Which of 13 crystals of space group I-4m2 has a Young's modulus of 79.22 GPa, within 9.00 GPa? The Young's modulus is calculated with r2SCAN in the unnamed code, one candidate at a time. Earlier calculations give the mean nearest-neighbour distance of each candidate:

```
candidate,mean nearest-neighbour distance (Å)
Li2ScInO4,2.13
AlCuRu2,2.63
Si2Ge3C,2.24
AlGa2Sb3,2.66
Zn5Se2S3,2.37
Sc2AsPO8,1.70
ZrPtRuSi2,2.48
Mg2Cd3Se5,2.61
TaNb2VC4,2.18
TiSi2C3,1.92
CaCoNiSn2,2.68
LuNbSiGeO8,1.76
In2CuBiSe2,2.60
```

For crystals of space group I-4m2, earlier results show mean nearest-neighbour distance and Young's modulus mostly moving in opposite directions. A larger mean nearest-neighbour distance therefore points to a lower Young's modulus. The search starts with Sc2AsPO8, which gives 207.90 GPa. This is too high, so the next candidate has a larger mean nearest-neighbour distance: Li2ScInO4, at 2.13 Å. It gives 169.91 GPa. Since the result lies above the target, Zn5Se2S3 comes next, with a larger mean nearest-neighbour distance of 2.37 Å. Its value is 86.56 GPa. The search ends here. This crystal meets the target of 79.22 GPa.